## Selection from crystals of three elements by Debye temperature

Calculations with r2SCAN in the unnamed code were used to find, among 10 crystals of three elements, one whose Debye temperature is 374 K, within 10 K. One candidate was calculated at a time.

Known values of the mean atomic mass for all candidates are listed below.

| candidate | mean atomic mass (u) |
|---|---|
| W2SiC (P4/mmm) | 102 |
| TaNbBi2 (Imm2) | 173 |
| TiAlCu (half-Heusler) | 46 |
| Al2RhRu (Heusler) | 64 |
| VWC2 (P-6m2) | 65 |
| InAlN2 (P-4m2) | 42 |
| PdPt3Te8 (R-3) | 143 |
| ZrHf3Si8 (Cm) | 71 |
| Ge2SeS (P4/mmm) | 64 |
| NaMgF3 (cubic perovskite) | 21 |

Earlier results for crystals of three elements show that those with a higher mean atomic mass mostly have a lower Debye temperature, and this was used to guide the choice of candidates.

A value of 204 K was obtained for PdPt3Te8, the first candidate. Too low a result was obtained, and the next candidate, ZrHf3Si8, was picked for its lower mean atomic mass of 71 u. Its result is 480 K. By a linear estimate through the last two results, the target lies at a mean atomic mass of about 99 u. Among the remaining candidates, W2SiC is closest, at 102 u, and gave 371 K. This lies within the tolerance, and the search was stopped after three runs, with this crystal as the result.